Which of 13 crystals of two elements has a heat capacity at 300 K of 24.2 J/(K·mol of atoms), within 0.1 J/(K·mol of atoms)? To answer this, the heat capacity at 300 K of one candidate after another is calculated with PET-OMAD-S in UPET.

Previous calculations supply the volume per atom of all candidates, as shown in the table below.

| candidate | structure | volume per atom (Å³) |
|---|---|---|
| Mg2Ge | antifluorite | 21.427 |
| ScN | rock salt | 11.136 |
| TiAl3 | I4/mmm | 15.597 |
| TaAs2 | I4/mmm | 16.423 |
| LuMg | CsCl type | 24.583 |
| HfAl | Cmcm | 18.544 |
| VZn3 | Cu3Au type | 13.283 |
| TiAl3 | Cmmm | 15.845 |
| VPt | Pmma | 13.761 |
| ScNi2 | cubic Laves | 13.169 |
| VPt | P4/mmm | 13.751 |
| Ru2P | antifluorite | 13.723 |
| Ca2Pb | antifluorite | 35.538 |

In earlier results for crystals of two elements, candidates with a larger volume per atom have mostly had a higher heat capacity at 300 K. This is used here to narrow the choice. The search starts with Ca2Pb. Its calculated heat capacity at 300 K is 26.0 J/(K·mol of atoms). To bring the value down toward the target, we move to a smaller volume per atom with LuMg, whose volume per atom is 24.583 Å³. Its result is 24.2 J/(K·mol of atoms). Its result matches the target of 24.2 J/(K·mol of atoms) within the tolerance, so the search stops after two runs with this crystal.